We seek the pressure at which AlB7N8 (Fmm2) has a minimum direct gap of 4.286 eV, to within 0.004 eV. The minimum direct gap is calculated with r2SCAN+D3(BJ) using VASP. Consider only 0, 0.5, 1 and 2 GPa, since runs at any other setting are not possible here.

The run at 0.5 GPa returns 4.309 eV. The value is above the target, and a single point gives no direction. We therefore try 1 GPa, which gives 4.287 eV. Since this agrees with the target 4.286 eV within the tolerance, the search stops here.